**Adjusting pressure to reach a set lattice parameter a in CoNiRuSi6 (P3m1)**

The aim was to find the pressure at which the lattice parameter a of CoNiRuSi6 (P3m1) reached 3.7207 Å, within 0.0070 Å. Calculations with PBE in VASP were used to answer this. The set of settings at which runs could be made was restricted to 0, 5, 10, 15 and 20 GPa.

At 0 GPa, the first run gave 3.8597 Å. The current value was too high, and pressure usually shortens the lattice parameters. Accordingly, 5 GPa was chosen as the next setting. Its run gave 3.8185 Å.

The last two runs, joined by a straight line, pointed to about 16.9 GPa. At 15 GPa, the closest available setting, the result was 3.7529 Å. A straight line through the last two runs reached the target at about 19.9 GPa. The nearest setting available was 20 GPa, which gave 3.7242 Å. The result lay close enough to the target of 3.7207 Å, so the search stopped here.